Searching crystals with the rock-salt structure for a target maximum zone-centre phonon frequency without LO shift

One at a time, candidates from 15 crystals with the rock-salt structure are calculated with PBE in SIESTA 5.4.2 until one shows a maximum zone-centre phonon frequency without LO shift of 41.71 cm⁻¹, within 10.00 cm⁻¹. From earlier calculations, the bulk moduli of the candidates are as follows.

```
candidate	bulk modulus (GPa)
LaSe	72.90
TiC	251.70
ScBi	59.45
ScP	98.25
SrO	93.83
ZrC	222.96
ScSb	67.03
YBi	56.84
PbSe	46.64
TaC	330.28
TiN	276.63
LaS	81.72
MoC	335.92
HfC	241.05
LaTe	57.67
```

The choice of candidates rests on earlier results for crystals with the rock-salt structure: in these, a higher bulk modulus usually comes with a higher maximum zone-centre phonon frequency without LO shift.

1. For ScP, the first candidate, the calculated maximum zone-centre phonon frequency without LO shift is 299.06 cm⁻¹.
2. This is too high, so a crystal with a lower bulk modulus comes next: PbSe, with a bulk modulus of 46.64 GPa. It gives 38.75 cm⁻¹.

The value matches 41.71 cm⁻¹ within the tolerance, so this is the crystal sought.